# Selection from crystals of two elements by elastic constant C12

To identify which of 12 crystals of two elements reaches an elastic constant C12 of 100 GPa within 3 GPa, the elastic constant C12 is calculated candidate by candidate with PW91 as implemented in GPAW. As a starting point, the formation energy of each candidate, as determined in earlier calculations, is shown below.

| candidate | structure | formation energy (eV/atom) |
|---|---|---|
| MgO | rock salt | -2.7607 |
| BN | wurtzite | -1.1978 |
| AlSb | zinc blende | -0.2160 |
| LiAl3 | Cu3Au type | -0.1153 |
| Al3Rh | Cu3Au type | -0.4830 |
| ZnSe | zinc blende | -0.7292 |
| GaP | zinc blende | -0.4216 |
| LuAl3 | Cu3Au type | -0.4158 |
| GaSb | zinc blende | -0.1768 |
| ScAl3 | Cu3Au type | -0.4687 |
| AlAs | zinc blende | -0.5292 |
| AlSb | wurtzite | -0.2091 |

The choice of candidates was guided by earlier results for crystals of two elements, according to which those with a higher formation energy mostly show a lower elastic constant C12.

A value of 131 GPa is found for the first candidate, BN. The result lies above the target. Accordingly, Al3Rh, whose formation energy of -0.4830 eV/atom is higher, is calculated next and gives 101 GPa. This crystal is therefore the one that was sought, and the search was concluded after two runs.